## Al2O3 (R3m): locating a target mean nearest-neighbour distance as a function of thickness of a film with (11-20) faces

The thickness of a film with (11-20) faces at which the mean nearest-neighbour distance of Al2O3 (R3m) reaches 1.774 Å, within 0.001 Å, is determined from PBEsol calculations performed with Quantum ESPRESSO. Runs could be performed at 4.5, 6, 7.5 and 9 Å only.

At 7.5 Å, a value of 1.797 Å is obtained.

As this value lies above the target and the direction of change is not yet known, a second run is performed at 9 Å, giving 1.802 Å.

Since the previous step increased the deviation, a run on the opposite side, at 6 Å, is performed and gives 1.782 Å.

The change was in the correct direction yet insufficient. A run further along, at 4.5 Å, yields 1.774 Å.

The tolerance is therefore satisfied, and the search was completed after four runs.